**Finding the pressure that gives Si3Ge2SnN8 (Pm) the lattice parameter a we want**

Here we're looking for the pressure that gives Si3Ge2SnN8 (Pm) a lattice parameter a of 7.639 Å, within 0.020 Å. The calculations are done with r2SCAN in the unnamed plane-wave code. The runs are limited to 0, 5, 10 and 15 GPa, with nothing in between.

First try: 0 GPa, which gives 7.869 Å. So far the result is too high. The physics helps here: pressure usually shortens the lattice parameters. Following that, we pick 10 GPa, which comes out at 7.635 Å. This is close enough to 7.639 Å, within the tolerance, so the search is done after two runs. To hit 7.639 Å exactly, interpolation between the runs suggests about 9.83 GPa.